# Thickness of a film with (100) faces required for a target work function of Ti2N (rutile)

The thickness of a film with (100) faces is sought at which Ti2N (rutile) has a work function of 2.62 eV within 0.01 eV. Each run is an LDA calculation in SIESTA. All calculations use structures relaxed earlier with PBE. Settings other than 5, 7.4, 9.9 and 12.4 Å are not available.

Starting at 7.4 Å gives 2.67 eV.

The result exceeds the target, and one run cannot show the way, so a run at 5 Å follows. It yields 2.77 eV.

Wrong direction. The next run, on the other side at 9.9 Å, gives 2.66 eV.

The last step went the right way but not far enough, so the next run is at 12.4 Å, further on. It gives 2.62 eV.

The target 2.62 eV is met within the tolerance, which ends the search after four runs.

All runs described above, in order of execution:

```
thickness (Å)  work function (eV)
7.4                          2.67
5                            2.77
9.9                          2.66
12.4                         2.62
```